# Finding a suitable maximum zone-centre phonon frequency without LO shift among crystals that contain magnesium

Among 8 crystals that contain magnesium, the aim was to find one with a maximum zone-centre phonon frequency without LO shift of 261.6 cm⁻¹, within 10.0 cm⁻¹. Each candidate was calculated separately with vdW-DF-C09 in SIESTA 5.4.2.

Earlier calculations had given the volume per atom for each candidate, as shown in the following table.

```
candidate,structure,volume per atom (Å³)
MgZn2O3,I-4m2,11.961
Mg3Sb2,P-3m1,26.328
MgCdS2,P3m1,24.059
MgCdTe2,P3m1,34.256
MgGeN2,P3m1,12.318
MgCdSe2,P3m1,27.599
Mg3P2,P-3m1,19.662
MgCdAg2,Heusler,18.031
```

For crystals that contain magnesium, earlier results had shown that a larger volume per atom mostly went with a lower maximum zone-centre phonon frequency without LO shift. The next candidate was chosen with this in mind. I started with MgCdS2, which gave 338.7 cm⁻¹. Since the result was above the target, I moved to a larger volume per atom and took MgCdSe2 (27.599 Å³). This gave 285.1 cm⁻¹. To bring the value down, a candidate with a larger volume per atom was needed. The choice was MgCdTe2, at 34.256 Å³, and its result was 255.4 cm⁻¹. At 255.4 cm⁻¹, MgCdTe2 was close enough to 261.6 cm⁻¹, and the search was complete after three runs.